**Which pressure brings Y2ScInN4 (R3m) to the target band gap?**

Here we search for the pressure at which the band gap of Y2ScInN4 (R3m) equals 0.768 eV to within 0.004 eV, using PBE in Quantum ESPRESSO. All calculations start from structures relaxed with PBEsol. Calculations are only available at the following settings: 0, 4, 8 and 16 GPa.

We start at 0 GPa, which gives 0.854 eV. A first run at the outermost setting gave a value that was too high. The only way to go from there is toward the other end, so we tried 4 GPa next and got 0.832 eV. The linear estimate from the last two runs is about 15.6 GPa. The nearest setting we can use is 16 GPa, and it gives 0.770 eV. That is within the tolerance, so the search stops here.